### Which of the films that contain aluminium has the required ionisation energy?

We are given 14 films that contain aluminium and wish to find one whose ionisation energy lies within 0.06 eV of 5.78 eV. The ionisation energy is computed for a single candidate at a time, with HSE06@PBE in GPAW 26.7.0. It should be borne in mind that the atomic positions and cell shapes come from a prior relaxation with PBE. We begin with the band gap of each candidate, known from previous calculations and set out below.

<table>
<tr><th>candidate</th><th>crystal structure</th><th>film</th><th>band gap (eV)</th></tr>
<tr><td>Al2GaInN4(100)</td><td>I-4</td><td>4.6 Å</td><td>1.387</td></tr>
<tr><td>Al4N3F3(100)</td><td>C2</td><td>16.4 Å</td><td>2.897</td></tr>
<tr><td>LaAlO3(100)</td><td>I4/mcm</td><td>5.4 Å</td><td>5.324</td></tr>
<tr><td>AlIn2N3(100)</td><td>Cmc2_1</td><td>10.3 Å</td><td>1.789</td></tr>
<tr><td>AlGa2As2P(11-20)</td><td>P3m1</td><td>6.0 Å</td><td>1.030</td></tr>
<tr><td>AlGaInN3(11-20)</td><td>P3m1</td><td>9.9 Å</td><td>1.969</td></tr>
<tr><td>AlGaInAs3(010)</td><td>Imm2</td><td>4.2 Å</td><td>2.010</td></tr>
<tr><td>GaAlAs2(11-20)</td><td>P3m1</td><td>6.1 Å</td><td>1.550</td></tr>
<tr><td>GaAlSb2(11-20)</td><td>R3m</td><td>4.4 Å</td><td>1.722</td></tr>
<tr><td>Al5As2P3(100)</td><td>Imm2</td><td>4.0 Å</td><td>2.907</td></tr>
<tr><td>AlBiO3(11-20)</td><td>R3c</td><td>8.1 Å</td><td>4.005</td></tr>
<tr><td>AlGaO3(11-20)</td><td>R-3</td><td>7.4 Å</td><td>3.897</td></tr>
<tr><td>Al2AsP(11-20)</td><td>P3m1</td><td>9.9 Å</td><td>2.350</td></tr>
<tr><td>Al2SbAs(11-20)</td><td>R3m</td><td>10.6 Å</td><td>1.109</td></tr>
</table>

Previous results for films that contain aluminium suggest that a larger band gap generally accompanies a higher ionisation energy. The choice of candidate is guided by this. The search opens with AlGa2As2P(11-20), which gives 5.68 eV. To bring the value up, we move to Al2SbAs(11-20), whose band gap of 1.109 eV is larger. Its result is 5.29 eV. The value for Al2SbAs(11-20) lies further from the target than before. The band gap is evidently not all that counts, and we proceed. To bring the value up, we move to AlIn2N3(100), whose band gap of 1.789 eV is larger. Its result is 6.00 eV. A straight line through the last two results puts the target at a band gap of about 1.578 eV. Of the candidates left, GaAlAs2(11-20) (1.550 eV) comes nearest, and it gives 5.77 eV. With this result we have found the crystal sought, and the search ends.